Finding the biaxial strain in the (001) plane at which MgHgSe2 (Pm) reaches a target volume per atom

For MgHgSe2 (Pm), which biaxial strain in the (001) plane brings the volume per atom to 27.794 Å³, within 0.020 Å³? We calculate it with PBEsol, using VASP. The available runs are at -0.5, 0, +0.5 and +1 % only.

Starting from 0 %, we obtain 27.507 Å³.

The value so far is too low. Since stretching a crystal usually gives it more volume, the next setting to try is +1 %, and it gives 27.784 Å³. That is inside the tolerance. No further runs are needed.